Finding a crystal of a chosen minimum direct gap among crystals of four elements

Which of 9 crystals of four elements has a minimum direct gap of 0.8 eV, within 0.1 eV? Candidates are calculated one after another with PW91, run in VASP 6.6.1.

Values of mean nearest-neighbour distance from earlier calculations are given for each candidate in the table below.

```json
[
  {"candidate": "TaPb2BiO6", "structure": "Fm-3m", "mean nearest-neighbour distance (Å)": 2.23},
  {"candidate": "BaGeCO", "structure": "P3m1", "mean nearest-neighbour distance (Å)": 2.11},
  {"candidate": "AlGa2InAs4", "structure": "P-4m2", "mean nearest-neighbour distance (Å)": 2.51},
  {"candidate": "SrY2TiO6", "structure": "R32", "mean nearest-neighbour distance (Å)": 2.04},
  {"candidate": "GaAgSeS", "structure": "I2_12_12_1", "mean nearest-neighbour distance (Å)": 2.42},
  {"candidate": "Y2TiSnO6", "structure": "R32", "mean nearest-neighbour distance (Å)": 2.05},
  {"candidate": "Ba3ZrPb2O9", "structure": "P-3m1", "mean nearest-neighbour distance (Å)": 2.31},
  {"candidate": "TaMnAlCo", "structure": "F-43m", "mean nearest-neighbour distance (Å)": 2.57},
  {"candidate": "YAlAsP", "structure": "Pmm2", "mean nearest-neighbour distance (Å)": 2.52}
]
```

Among crystals of four elements, a larger mean nearest-neighbour distance has mostly gone with a smaller minimum direct gap in earlier results. The choice is guided by this.

A first calculation, for BaGeCO, gives 1.1 eV. Too high. Next comes Ba3ZrPb2O9, whose mean nearest-neighbour distance is larger (2.31 Å). Result: 0.8 eV. The crystal sought has been found.